# Matching a required effective electron mass across crystals of two elements

Using SCAN in VASP, we calculated the effective electron mass for one candidate at a time in order to find which of 11 crystals of two elements reaches 0.144 mₑ within 0.010 mₑ.

Earlier calculations provide the minimum direct gap of each candidate. These are collected in the following table.

| candidate | minimum direct gap (eV) |
|---|---|
| AlAs (zinc blende) | 2.538 |
| PbTe (rock salt) | 0.922 |
| Si5Sn (I-4m2) | 0.493 |
| CaSe (rock salt) | 3.468 |
| MgCl2 (rutile) | 5.589 |
| BeS2 (Cccm) | 1.494 |
| AlP (zinc blende) | 3.936 |
| Sn3N4 (I-43d) | 0.465 |
| Si13Sn (R3) | 1.658 |
| MgSe (rock salt) | 3.436 |
| HfO2 (P4_2/nmc) | 5.361 |

Among crystals of two elements, earlier results show that a larger minimum direct gap generally goes with a larger effective electron mass. This trend guided the choice of candidates.

The search started with MgCl2, yielding 0.387 mₑ.

Since the value was too high, CaSe was calculated next, its minimum direct gap of 3.468 eV being smaller. The result was 0.399 mₑ.

Against expectation, CaSe took the value further from the target. The minimum direct gap therefore does not determine the outcome on its own, and the search proceeded. To lower the value, a candidate with a smaller minimum direct gap was selected. PbTe, with 0.922 eV, gave 0.141 mₑ.

This crystal thus satisfies the target of 0.144 mₑ and concludes the search.